For TiTaC2 (P2/m), we seek the strain along [001] under uniaxial stress at which the uniaxial stress comes to 6.933 GPa within 0.800 GPa, using r2SCAN calculations in VASP. Calculations are available only at -1.5, -0.75, +0.75 and +1.5 %, so the answer must be chosen from these settings.

A first calculation at +0.75 % yields 3.694 GPa.

The value so far is too low. Since more stretching needs more tensile stress, the next run uses +1.5 %, which gives 7.396 GPa.

With 7.396 GPa at +1.5 %, the target of 6.933 GPa is met after two runs.

Interpolating between the calculated settings, 6.933 GPa itself corresponds to roughly +1.406 %.